For 10 crystals of three elements, the question is which one has an elastic constant C44 of 98 GPa, give or take 3 GPa. The elastic constant C44 of each candidate is calculated in turn with SevenNet-l3i5 in SevenNet.

Each candidate's mean nearest-neighbour distance comes from earlier calculations and is shown in the following table.

| candidate | structure | mean nearest-neighbour distance (Å) |
|---|---|---|
| YAlO3 | P3m1 | 1.97 |
| Co3Cu3Sn2 | R-3m | 2.55 |
| Be2Cd3Te5 | R3m | 2.66 |
| Ru2SiGe | Heusler | 2.59 |
| AlGa2N3 | I-4m2 | 1.94 |
| Cr2GeO4 | spinel | 2.07 |
| TiVO4 | I-4m2 | 1.94 |
| CoNi6Pd | P4/mmm | 2.49 |
| MnNiP2 | P-3m1 | 2.32 |
| Al5Sb3As2 | I-4m2 | 2.60 |

Guided by earlier results for crystals of three elements, the search assumes that a larger mean nearest-neighbour distance mostly means a lower elastic constant C44.

For AlGa2N3, the first candidate, the result is 144 GPa. Too high. The search turns to MnNiP2, whose mean nearest-neighbour distance of 2.32 Å is larger, and finds 99 GPa. This is the crystal that was looked for, so the search ends here.